The aim is the share of N replaced by C at which the Young's modulus of TiN (rock salt) comes to 350.76 GPa, within 4.00 GPa. The runs use GFN1-xTB in tblite 0.8.0. Calculations are available only at 0, 25, 50, 75 and 100 %.

The first run, at 100 %, gives 359.89 GPa. The opening run, at an extreme setting, gave too high a value. That leaves settings on a single side. Next is 50 %, with a result of 331.77 GPa. A straight line through the last two runs reaches the target at about 84 %. The nearest available setting, 75 %, gives 350.24 GPa. The value falls within the tolerance, and no further runs are needed.

All runs described above are listed below in the order they were made.

| share replaced (%) | Young's modulus (GPa) |
|---|---|
| 100 | 359.89 |
| 50 | 331.77 |
| 75 | 350.24 |